Target: a density of 8.17 g/cm³ for BiFeO3 (R3c), within 0.02 g/cm³. The biaxial strain in the (11-20) plane is varied. Runs use HSE06 in the unnamed code. Runs are available only at -2, -1, 0, +1 and +2 %.

Run 1 at -2 % gives 8.50 g/cm³. So far the value is too high. The search moves to -1 % because stretching a crystal usually lowers its density. Result: 8.39 g/cm³. The last two runs, joined by a straight line, point to about +1.0 %. The closest available setting is +1 %, which gives 8.16 g/cm³. This is within the tolerance. The search ends.